## Searching films with (11-20) faces for a target ionisation energy

The question here is which of 10 films with (11-20) faces has an ionisation energy of 5.680 eV, within 0.060 eV, with the ionisation energy calculated for one candidate at a time at the PBEsol level in Quantum ESPRESSO.

Previous calculations have established the band gap for each candidate, and the table that follows gathers these results.

```
candidate           crystal structure             film  band gap (eV)
ZnPbS2(11-20)                     R3m            7.8 Å            1.7
Cd2PI(11-20)                      R3m            4.3 Å            2.2
Zn2Cd3Se2S3(11-20)                R3m            8.1 Å            1.7
InCuSe2(11-20)                    R3m            6.1 Å            0.2
SiGe(11-20)                      P3m1  7.8 Å, H-capped            1.1
CdSnTeSe(11-20)                   R3m            4.3 Å            1.4
Al2O3(11-20)                      R3m            7.6 Å            3.2
ScInN2(11-20)                    R-3m            6.5 Å            0.4
SrIn2P2(11-20)               P6_3/mmc            8.2 Å            0.4
Zn2TeSe(11-20)                   P3m1            6.2 Å            2.1
```

Among films with (11-20) faces, earlier results indicate that a larger band gap mostly goes together with a higher ionisation energy, which served as a guide in selecting the next candidate.

The first candidate is CdSnTeSe(11-20), whose ionisation energy comes out as 5.078 eV. Since the target is undershot, the next candidate is Zn2TeSe(11-20), whose band gap is larger at 2.1 eV, and it returns 5.649 eV. As this result meets the target within the tolerance, this crystal is the one being looked for, and the search was complete after two runs.